In this protocol the surface energy of 10 films with (111) faces is calculated one crystal after the other with PET-OMAD-S in UPET until one of them reaches 0.27 J/m² within 0.05 J/m².

The following table lists the mean nearest-neighbour distance of each candidate, as known from earlier calculations.

```
candidate   crystal structure    film  mean nearest-neighbour distance (Å)
MgAg3(111)         Cu3Au type   9.4 Å                               2.8536
Ca2Si(111)       antifluorite  12.4 Å                               3.0611
LaB6(111)               Pm-3m   7.2 Å                               1.8299
Sn(111)                   fcc  13.7 Å                               3.2528
K(111)                    bcc  21.4 Å                               4.4195
In2Pt(111)       antifluorite   7.3 Å                               2.7324
Mg2C(111)        antifluorite  12.5 Å                               2.3486
Al2Pd(111)       antifluorite  13.7 Å                               2.5126
Nb(111)                   bcc   8.6 Å                               2.6763
Al2Au(111)       antifluorite   6.9 Å                               2.5602
```

In earlier results for films with (111) faces, those with a larger mean nearest-neighbour distance have mostly shown a lower surface energy, and the selection of candidates relies on this.

1. For Al2Pd(111), with which the search opens, the result is 1.15 J/m².
2. The result is above the target, so we continue with Sn(111), a candidate with a larger mean nearest-neighbour distance (3.2528 Å), and obtain 0.37 J/m².
3. Because the last result is too high, we move to K(111), whose mean nearest-neighbour distance of 4.4195 Å is larger. The calculation yields 0.11 J/m².

The search ends here without a match. Judging from the results so far and the rule that guided the selection, the sought crystal should have a mean nearest-neighbour distance between 3.2528 Å and 4.4195 Å, yet none of the untried candidates falls within that interval. The closest result was that of Sn(111), with 0.37 J/m².